# Screening crystals of two elements by effective hole mass

The task: among 8 crystals of two elements, find one with an effective hole mass of 0.904 mₑ, within 0.040 mₑ. Each candidate is calculated in turn with r2SCAN in GPAW.

Below is the minimum direct gap of each candidate, taken from earlier calculations.

| candidate | minimum direct gap (eV) |
|---|---|
| MgSe (rock salt) | 3.48 |
| RbN3 (P4/mmm) | 4.27 |
| NaCl (CsCl type) | 5.46 |
| MgO (wurtzite) | 4.22 |
| SiGe2 (I-4m2) | 0.73 |
| HgP2 (P2_1/c) | 0.42 |
| ZnTe (wurtzite) | 1.88 |
| CdS (P3m1) | 1.52 |

We can use a trend here. Earlier results for crystals of two elements show that the effective hole mass is mostly larger where the minimum direct gap is larger. This points to the next candidate.

First up: MgSe, with an effective hole mass of 0.405 mₑ. The value is below the target. Next is RbN3, with a larger minimum direct gap of 4.27 eV. It gives 2.200 mₑ. The linear estimate is a minimum direct gap of about 3.70 eV. Nearest among the rest is MgO, with 4.22 eV. Its result is 1.089 mₑ. Summary of the search: three runs in total, and no crystal found. Judging by the results and the guiding rule, the wanted minimum direct gap lies between 3.48 eV and 4.22 eV. No untried candidate has a value in this interval. Nearest was MgO, with 1.089 mₑ.